Which of 11 crystals of space group Cmmm has a volume per atom of 25.779 Å³, within 0.300 Å³? We answer this by calculating the volume per atom with SevenNet-l3i5 in SevenNet, one candidate after the other.

We already have the mean atomic mass for all candidates, as listed here.

| candidate | mean atomic mass (u) |
|---|---|
| AlWS4 | 56.5 |
| Fe3Ni2Pt | 80.0 |
| Hg4TeSe3 | 145.9 |
| Fe5Co3Ni2 | 57.3 |
| TiMo | 71.9 |
| ZnCu3F8 | 34.0 |
| LaZn2Pt3 | 142.5 |
| Mn3Zn4Pt | 77.7 |
| VRuO4 | 36.0 |
| NbSiO4 | 30.8 |
| Ga4TeSeO4 | 54.9 |

For crystals of space group Cmmm, earlier results suggest that the volume per atom is mostly larger when the mean atomic mass is higher. The choice of candidates follows this trend. We start with AlWS4, which gives 19.358 Å³. The result is below the target. We move to a crystal with a higher mean atomic mass, Fe3Ni2Pt at 80.0 u, and obtain 12.223 Å³. The result for Fe3Ni2Pt moved away from the target, against the rule of thumb, so the mean atomic mass is not all that counts. The search goes on. Since the value is too low, we pick Hg4TeSe3, whose mean atomic mass is higher at 145.9 u. The calculation gives 25.733 Å³. Its result is within the tolerance, so the search stops here with this crystal as the answer.